Calculations at the PBEsol level in VASP were used to locate the biaxial strain in the (001) plane at which WSnO5 (Pm) attains a minimum direct gap of 0.868 eV, to within 0.006 eV. Runs can be carried out only at -1, -0.5, 0, +0.5 and +1 %, with no intermediate settings.

The first run, at 0 %, gives 0.909 eV. This exceeds the target, so a second run at -1 % was needed to see which way to proceed, and it gives 1.011 eV. The linear estimate based on the last two runs is about +0.40 %, and the closest setting that can be used, +0.5 %, gives 0.871 eV. Since this is within the tolerance, the search is complete after three runs.